At what biaxial strain in the (110) plane does the volume per atom of SiGe2 (I-4m2) come to 21.0 Å³, within 0.1 Å³? Calculations with LDA in VASP provide the answer. Only a fixed set of settings could be run, namely -2, -1, 0, +1 and +2 %.

At 0 %, the first calculation yielded 21.6 Å³.

It is known that stretching a crystal usually gives it more volume. Because the current value was too high, this pointed to -2 % as the next setting, and the run there gave 21.0 Å³. With this value inside the tolerance, I ended the search, having made two runs.